This search looks for a minimum direct gap of 1.587 eV, within 0.200 eV, among 10 crystals that contain oxygen. Each candidate is calculated in turn, using PBEsol+D3 in GPAW. Structure relaxation was done with PBE+D3(BJ) prior to the calculations listed here.

Candidates and their known mean atomic mass:

\begin{tabular}{lrr}
\hline
candidate & structure & mean atomic mass (u) \\
\hline
As5P3O12 & P1 & 32.98 \\
Bi3As5O12 & P1 & 59.68 \\
AlHO2 & Pmmn & 15.00 \\
AlHO2 & Pmn2\_1 & 15.00 \\
InClO & Pmmn & 55.42 \\
Mg2H2O3 & P-3m1 & 14.09 \\
Sb3As5O12 & P1 & 46.59 \\
GaAgH4O4 & P2/m & 24.56 \\
Bi2Te2O & P4/nmm & 137.83 \\
AlHO2 & Pnma & 15.00 \\
\hline
\end{tabular}

The choice follows a trend seen in earlier results for crystals that contain oxygen. When the mean atomic mass is higher, the minimum direct gap is mostly smaller.

The first candidate is AlHO2 (Pmn2_1). Its minimum direct gap comes out as 5.780 eV.

The result is above the target. Next is Bi3As5O12, whose mean atomic mass is higher, at 59.68 u. It gives 2.614 eV.

Too high. We pick a candidate with a higher mean atomic mass, Bi2Te2O (137.83 u). The result is 0.689 eV.

The search ends without a match. Based on the results so far and the search rule, the wanted crystal should have a mean atomic mass between 59.68 u and 137.83 u. No untried candidate has a mean atomic mass in that range. The closest result was for Bi2Te2O, with 0.689 eV.